**Which of the crystals that contain tungsten has the wanted longitudinal speed of sound**

Using the unnamed code with r2SCAN, the longitudinal speed of sound is calculated for one of 9 crystals that contain tungsten after another, until one comes within 0.100 km/s of 5.360 km/s. Earlier calculations already give the volume per atom for every candidate, as listed here.

```
candidate         volume per atom (Å³)
WMo3N4 (P-6m2)                   10.01
Nb3Al2W3 (R32)                   16.32
WMo3 (P2/m)                      15.71
W5Mo3 (R32)                      16.05
WPN (P3m1)                       12.31
HfWSi (P3m1)                     17.77
Nb5Cr4W (P4/mmm)                 15.15
AlCo2W (P4/mmm)                  12.00
WO3 (ReO3 type)                  13.68
```

The choice here is guided by earlier results for crystals that contain tungsten, where a larger volume per atom has mostly come with a lower longitudinal speed of sound.

The first crystal calculated is AlCo2W. Its longitudinal speed of sound is 6.331 km/s.

That is above the target. Next comes WO3, with a larger volume per atom of 13.68 Å³, and it gives 7.910 km/s.

This does not follow the rule of thumb: WO3 moves away from the target. Other factors besides the volume per atom play a part, so more candidates are tried. Since the result is above the target, a crystal with a larger volume per atom comes next. HfWSi, at 17.77 Å³, gives 4.118 km/s.

The last two results, joined by a straight line, suggest a volume per atom of about 16.43 Å³. Next is therefore Nb3Al2W3, at 16.32 Å³, the nearest remaining candidate, giving 5.412 km/s.

That is close enough to 5.360 km/s, which makes this the crystal the search was after.